Which of the crystals of space group P4/mmm that contain oxygen has the wanted density

This search goes through 15 crystals of space group P4/mmm that contain oxygen to find one with a density of 5.9 g/cm³ within 0.1 g/cm³. Candidates are calculated one by one using SevenNet-l3i5 in SevenNet 0.13.0. For every candidate, the mean atomic mass is known beforehand and listed here.

| candidate | mean atomic mass (u) |
|---|---|
| Ba2TiWO6 | 60.2 |
| HfRuPb2O6 | 79.0 |
| Ba2CuHgO4 | 75.3 |
| La2TiNiO6 | 48.0 |
| Ba2MnCdO4 | 63.3 |
| K2BiSbO6 | 50.5 |
| RbLaZr2O6 | 50.3 |
| La3Al2RuO9 | 47.7 |
| Sr3Fe2CuO6 | 44.5 |
| Ca2TiVO6 | 27.5 |
| BaCaRu2O6 | 47.6 |
| CaHf2PbO6 | 70.0 |
| TiPbSO2 | 63.8 |
| Sr3HfSn2O9 | 54.9 |
| CsHf2InO6 | 70.1 |

Within crystals of space group P4/mmm that contain oxygen, earlier results link the two properties. Crystals with a higher mean atomic mass mostly have a higher density, and we pick the next candidate with this in mind. Our first candidate, RbLaZr2O6, gives a density of 5.7 g/cm³. We are below the target. The next crystal, K2BiSbO6, has a higher mean atomic mass (50.5 u) and gives 5.8 g/cm³. That matches the target within the tolerance, and the search ends with this crystal.